**Band gap across crystals of space group Cm: progress toward a match**

We have been working through 10 crystals of space group Cm to find one with a band gap of 1.48 eV, within 0.10 eV, by calculating the band gap of each candidate in turn with PBEsol in Quantum ESPRESSO.

For each of the candidates, the formation energy is available from previous calculations, as shown below.

| candidate | formation energy (eV/atom) |
|---|---|
| Ba3SrSi4N8 | -1.304 |
| MnCoPt2B2 | -0.159 |
| Pd8Si5Ge3 | -0.569 |
| Al5GaP4N2 | -0.600 |
| Sc4AlGa2InN8 | -1.198 |
| AlSb | 0.136 |
| ZrHf3O8 | -3.595 |
| Mg2Zn3O5 | -1.944 |
| Zr4Se3S5 | -1.492 |
| AlGaIn2Sb2As2 | -0.151 |

For crystals of space group Cm, previous results indicate that the band gap tends to be smaller where the formation energy is higher, and the choice of the next candidate followed this trend.

A first calculation, for Zr4Se3S5, yielded a band gap of 0.00 eV. The result was too low. We therefore chose a candidate with a lower formation energy, Mg2Zn3O5 with -1.944 eV/atom, and obtained 1.52 eV. This is the crystal that was sought, so the search ended here after two runs.